Suppose we want the maximum atomic spin moment of Fe3Ni (Cu3Au type) to be 1.71 μB, give or take 0.02 μB. What biaxial strain in the (111) plane is needed? Calculations with PBEsol, using FLEUR, will tell us. We are limited to a fixed set of settings here, namely -3.6, -2.4, -1.2 and 0 %, so no other values can be chosen.

At 0 %, the first run comes out at 1.83 μB. Our first run sat at one end of the range of settings, and the value it gave was too high. The only way forward is towards the other end, so we try -1.2 % next and obtain 1.71 μB. That falls within the tolerance, and the search is complete.